**Finding the strain along [0001] under uniaxial stress that gives Hf3NbFe8 (P3m1) the wanted maximum atomic spin moment**

We want the strain along [0001] under uniaxial stress that brings the maximum atomic spin moment of Hf3NbFe8 (P3m1) to 2.631 μB, allowing 0.004 μB either way. Calculations with LAK in VASP settle this. For the structures, we relied on a prior relaxation with PBE. Calculations are only available at the following settings: -1.6, -0.8, 0, +0.8 and +1.6 %.

At -0.8 %, the first run gives 2.609 μB. Too low so far. Since one run gives no direction, we add a run at -1.6 % and get 2.589 μB. The linear estimate from the last two runs is about +0.08 %. The nearest setting we can use is 0 %, and it gives 2.629 μB. This meets the target of 2.631 μB within the tolerance, so no further runs are needed.